The question here is at which biaxial strain in the (11-20) plane the volume per atom of BaMoS3 (P6_3/mmc) reaches 22.927 Å³, within 0.040 Å³. I answered it with SevenNet-l3i5 calculations in SevenNet. Only a fixed set of settings could be run, namely -1.6, -0.8, 0, +0.8 and +1.6 %.

My first calculation was made at +1.6 % and gave 23.334 Å³. It is known that stretching a crystal usually gives it more volume. Because the current value was too high, this pointed to 0 % as the next setting, and the run there gave 22.937 Å³. With this value inside the tolerance, I ended the search, having made two runs.